The aim was to find which of 9 crystals that contain cadmium had a maximum atomic spin moment of 4.1 μB, within 0.1 μB. The maximum atomic spin moment was calculated for one candidate at a time with PBE in VASP. Values of mean nearest-neighbour distance for all candidates were available from earlier calculations and are tabulated below.

```
candidate,structure,mean nearest-neighbour distance (Å)
Sr2CdReO6,Fm-3m,2.160
MnCdTe2,C2/m,2.905
MnCdO2,Pmmm,2.316
Zn2CdCoO4,Pm,2.010
CdCoO3,R-3,1.951
MgCdCo4O6,Cm,1.993
CdNiO2,P4/mmm,2.272
CdCo3N,Pm-3m,2.082
BaMn2CdO6,P-6m2,2.084
```

The choice of candidates followed a trend seen in earlier results for crystals that contain cadmium: where the mean nearest-neighbour distance was larger, the maximum atomic spin moment was mostly larger as well.

First, Sr2CdReO6 was calculated. Its maximum atomic spin moment came out as 0.7 μB. The result lay below the target. The next candidate, MnCdTe2, had a larger mean nearest-neighbour distance (2.905 Å) and gave 4.1 μB. This crystal met the target, so the search stopped here.